We calculate the elastic constant C33 of 11 crystals of space group P-42m with PET-MAD-S 1.6 in UPET, one candidate at a time, until one comes within 8.0 GPa of 68.1 GPa. For reference, the candidates and their volumes per atom from earlier calculations are:

| candidate | volume per atom (Å³) |
|---|---|
| Cu2AuAsTe4 | 28.195 |
| MgZn2CdSe2S2 | 23.290 |
| Si14GeC | 18.768 |
| Cu2AuAsSe4 | 22.871 |
| Li6WSnS8 | 27.319 |
| In4As2PN | 23.972 |
| TaNbCu6Te8 | 26.463 |
| Li6WSiS8 | 26.605 |
| Li6WGeS8 | 26.747 |
| ScAl5Ga2N8 | 11.139 |
| YGa6InN8 | 12.626 |

In earlier results for crystals of space group P-42m, the elastic constant C33 was mostly lower where the volume per atom was larger. We use that to pick the next candidate.

1. For MgZn2CdSe2S2, the first candidate, we get 82.5 GPa.
2. We need to come down, so we try In4As2PN, whose volume per atom of 23.972 Å³ is larger. The calculation gives 99.3 GPa.
3. For In4As2PN, the value went the wrong way despite the rule of thumb. The volume per atom does not tell the whole story. We need to come down, so we try TaNbCu6Te8, whose volume per atom of 26.463 Å³ is larger. The calculation gives 64.0 GPa.

So TaNbCu6Te8 is the crystal we were looking for, with a value of 64.0 GPa, found in three runs.